Among 16 crystals that contain selenium, one with a band gap within 0.100 eV of 0.602 eV is sought. Calculations are performed with r2SCAN+D3(BJ) in GPAW for a single candidate at a time. The geometries were taken from an earlier relaxation with PBE. Known values of the mean atomic mass are listed for each candidate in the table below.

| candidate | structure | mean atomic mass (u) |
|---|---|---|
| Cd4Te2SeS | Pm | 102 |
| K4SeS4 | P-43m | 40 |
| InCuSe2 | R3m | 84 |
| Rb2K2SeS4 | Cmm2 | 51 |
| GeSe2 | I-42d | 77 |
| Rb4SeS4 | P-43m | 61 |
| CdSeO4 | Cmcm | 43 |
| ZnIn2Se4 | spinel | 87 |
| LiGaSe2 | R3m | 59 |
| Zn2Hg2SeS3 | Pm | 88 |
| Cd2HgSe3 | P3m1 | 110 |
| MgSe | zinc blende | 52 |
| ZnIn2Se4 | I-42m | 87 |
| Mg4Te3Se | P-43m | 70 |
| ZnHgSe2 | P3m1 | 106 |
| MgZn2CdSe4 | P-42m | 73 |

Since earlier results for crystals that contain selenium show a smaller band gap mostly where the mean atomic mass is higher, the candidates are chosen with this in view.

The first calculation, for CdSeO4, gives 2.315 eV. As the result exceeds the target, the next candidate should have a higher mean atomic mass. GeSe2, at 77 u, is chosen and yields 1.893 eV. The value is above the target. A higher mean atomic mass is therefore sought, and ZnHgSe2 (106 u) is calculated next, giving 0.227 eV. According to a linear estimate based on the last two results, the target corresponds to a mean atomic mass of about 99 u. Cd4Te2SeS, at 102 u, is the closest candidate remaining and gives 0.521 eV. The search among the crystals is therefore complete, with this crystal meeting the target of 0.602 eV.